Solution: the pressure needed for a given mean nearest-neighbour distance of Ti2AlMoC2 (P6_3mc)

At which pressure does the mean nearest-neighbour distance of Ti2AlMoC2 (P6_3mc) reach 2.197 Å, within 0.001 Å? Calculations with PET-OMAD-S in UPET answer this. The available settings are 0, 2.5, 5 and 7.5 GPa, and no other values can be run.

Starting at 0 GPa, we obtain 2.205 Å. The value so far is too high. Since pressure usually brings the atoms closer together, the next setting to try is 5 GPa, which gives 2.190 Å. From a straight line through the two latest points, the target should be near 2.7 GPa. At 2.5 GPa, the nearest possible setting, we get 2.197 Å. No more runs are needed, since this result is within the tolerance of the target.